Calculations with MACE-MPA-0 in MACE are used to find the strain along [001] under uniaxial stress at which TiSi2 (Fddd) has a volume per atom of 13.89 Å³, to within 0.01 Å³. Calculations are available for -1.5, -1, -0.5 and 0 % only.

The first calculation, at 0 %, results in 14.00 Å³. It is known that stretching a crystal usually gives it more volume. As the current value is too high, -1 % is run next and gives 13.92 Å³. Linear estimation from the last two results gives about -1.37 %. At -1.5 %, the nearest setting available, 13.89 Å³ is obtained. This result lies within the tolerance, so no further runs are made.